Searching crystals that contain silicon for a given elastic constant C11

Out of 13 crystals that contain silicon, which one has an elastic constant C11 of 141.22 GPa, within 10.00 GPa? We calculate elastic constant C11 one candidate at a time with MACE-MPA-0 in MACE.

The table below collects the volume per atom of the candidates, as found in earlier calculations.

| candidate | structure | volume per atom (Å³) |
|---|---|---|
| MgSiO3 | R-3 | 9.0 |
| Co2Ni3Si10 | R-3m | 13.2 |
| VCo4Si10 | I4/mmm | 13.5 |
| MnPdSi | P-62m | 14.0 |
| TiVSiC | R3m | 12.4 |
| SiO2 | P4_12_12 | 15.5 |
| HfTa6SiC4 | P-6m2 | 13.5 |
| Zr2HfSiO8 | I-4 | 11.0 |
| LuNiPtSi2 | I4mm | 15.9 |
| RuMoSiC | P3m1 | 11.9 |
| HfTiNb2Si4 | R3m | 17.1 |
| ZrSi3Ge2C2 | P3m1 | 15.1 |
| ZrV2Si2 | I4/mmm | 15.2 |

Looking at earlier results for crystals that contain silicon, we see that a larger volume per atom usually comes with a lower elastic constant C11. That tells us where to look.

1. We begin with MnPdSi and get an elastic constant C11 of 216.83 GPa.
2. Since the result is above the target, we pick SiO2 with its larger volume per atom of 15.5 Å³. That gives 55.40 GPa.
3. A linear estimate from the last two runs points to a volume per atom of around 14.7 Å³. So next is ZrSi3Ge2C2, at 15.1 Å³, and the result is 191.39 GPa.
4. The value being too high, the search turns to ZrV2Si2, which has a larger volume per atom (15.2 Å³). Its calculated value is 140.92 GPa.

This one meets the target of 141.22 GPa within the tolerance, which makes it the crystal we were after.